### Searching among films with (001) faces that contain tin for a chosen surface energy

Goal: find which of 12 films with (001) faces that contain tin has a surface energy of 0.52 J/m², within 0.03 J/m². We calculate the surface energy one candidate at a time with PET-OMat-S in UPET. Earlier calculations supply the mean nearest-neighbour distance of the candidates. They appear in the following table.

| candidate | crystal structure | film | mean nearest-neighbour distance (Å) |
|---|---|---|---|
| Cd2Ni3Sn2(001) | C2/m | 9.8 Å | 2.564 |
| Zn2Ni3Sn2(001) | C2/m | 14.1 Å | 2.485 |
| CuAgSn(001) | I4/mmm | 18.9 Å | 2.742 |
| NiAuSn(001) | I4/mmm | 18.8 Å | 2.691 |
| RhSn(001) | P2_13 | 5.1 Å | 2.665 |
| BaSn(001) | Cmcm | 9.5 Å | 3.307 |
| MnAl2ReSn2(001) | P-4m2 | 18.3 Å | 2.667 |
| Ga2Ni3Sn2(001) | C2/m | 14.7 Å | 2.460 |
| AuSnSb(001) | P2_13 | 10.0 Å | 2.751 |
| SnSb(001) | rock salt | 12.4 Å | 2.968 |
| Ni3Ag2Sn2(001) | C2/m | 10.2 Å | 2.535 |
| SnTe(001) | rock salt | 15.7 Å | 3.079 |

Among films with (001) faces that contain tin, a larger mean nearest-neighbour distance mostly goes with a lower surface energy, according to earlier results. The search uses this to pick candidates.

The calculation for SnTe(001), our first pick, gives 0.15 J/m². The result lies below the target. Next is AuSnSb(001), whose mean nearest-neighbour distance is smaller (2.751 Å), and it yields 0.36 J/m². From the last two results, a straight line places the target at a mean nearest-neighbour distance of about 2.501 Å. Zn2Ni3Sn2(001), with 2.485 Å, lies closest and yields 1.08 J/m². The linear estimate from the last two results points to a mean nearest-neighbour distance near 2.692 Å. The closest remaining candidate is NiAuSn(001), at 2.691 Å. Result: 0.56 J/m². A straight line through the last two results puts the target at a mean nearest-neighbour distance of about 2.707 Å. Of the candidates left, CuAgSn(001) comes nearest (2.742 Å) and gives 0.46 J/m². The search stops here after five runs. The results so far and the search rule put the wanted mean nearest-neighbour distance between 2.691 Å and 2.742 Å, but none of the untried candidates falls in that range. The closest result is 0.56 J/m² for NiAuSn(001).